# The formation energy of crystals of four elements and the choice of a suitable crystal

From 11 crystals of four elements, a crystal is to be identified whose formation energy is -1.171 eV/atom, within 0.050 eV/atom. The formation energy is obtained one candidate at a time from PBEsol calculations in VASP 6.6.1. The table below lists the mean atomic mass of each candidate, which is already known.

| candidate | structure | mean atomic mass (u) |
|---|---|---|
| GaIn5As2N4 | P31m | 70.8 |
| Ti4WC2N3 | R3m | 44.1 |
| Al2GaInSb4 | Pmm2 | 90.7 |
| Ga4Sb2AsP | R3m | 78.5 |
| La2NiSiS6 | P4/mmm | 55.7 |
| InB3As2N2 | P3m1 | 40.6 |
| Sc2Hf3C4N | R3m | 68.7 |
| VW3Si4Ge4 | Imm2 | 83.8 |
| Ti2VC2N | I4mm | 30.8 |
| Mn2ZnNi4Si | R-3m | 54.8 |
| ZrTi2CN2 | P3m1 | 37.8 |

Among crystals of four elements, a higher mean atomic mass has in earlier results mostly gone with a higher formation energy, and the search is guided accordingly. For Ti4WC2N3, the first candidate, the calculation gives -1.282 eV/atom. As the value falls short of the target, the next candidate should have a higher mean atomic mass. This is La2NiSiS6, at 55.7 u, which gives -1.195 eV/atom. At -1.195 eV/atom, the result for La2NiSiS6 meets the target of -1.171 eV/atom, and the search is complete after two runs.